At which pressure does the volume per atom of Nb2AsP (Pc) reach 15.8 Å³, within 0.1 Å³? Calculations with PBE in GPAW answer this. Runs could be performed at 0, 3, 6 and 12 GPa and at no other settings.

The first run, at 0 GPa, gives 16.8 Å³. Here the value was too high, and pressure lowers the volume per atom. The next setting chosen on that basis was 3 GPa, giving 16.5 Å³. On a straight line through the two latest results, the target falls at about 10.0 GPa, and the run at 12 GPa, the nearest available setting, gives 15.8 Å³. That result is within the tolerance, and no further runs were needed.

The runs described above are collected in the table below, in the order in which they were carried out.

| pressure (GPa) | volume per atom (Å³) |
|---|---|
| 0 | 16.8 |
| 3 | 16.5 |
| 12 | 15.8 |